We want to find, among 8 crystals of space group Cm that contain selenium, one with a volume per atom of 31.2 Å³ (within 0.2 Å³). Each candidate is calculated in turn using PBE+D3 in SIESTA 5.4.2. Each candidate's mean atomic mass is known beforehand and shown below.

| candidate | mean atomic mass (u) |
|---|---|
| Cd4Hg3Te6Se | 135 |
| BiSb3Te3Se3 | 119 |
| Be3Cd4Te6Se | 94 |
| Sb4SeS5 | 73 |
| In3Sb3Te2SeS6 | 82 |
| Cd4SeS3 | 78 |
| In3Sb3Te8Se | 121 |
| In3Sb3Te5SeS3 | 102 |

To choose the next candidate, it helps that for crystals of space group Cm that contain selenium a higher mean atomic mass has mostly gone with a larger volume per atom in earlier results. I started with In3Sb3Te8Se, whose volume per atom comes out as 31.6 Å³. This is too high. Going to a lower mean atomic mass leads to In3Sb3Te5SeS3, at 102 u, which gives 28.7 Å³. A linear estimate based on the last two results points to a mean atomic mass of around 118 u. I took BiSb3Te3Se3, whose mean atomic mass of 119 u is closest, and got 31.1 Å³. With this result the crystal counts as a match for 31.2 Å³, and no further candidates need to be checked.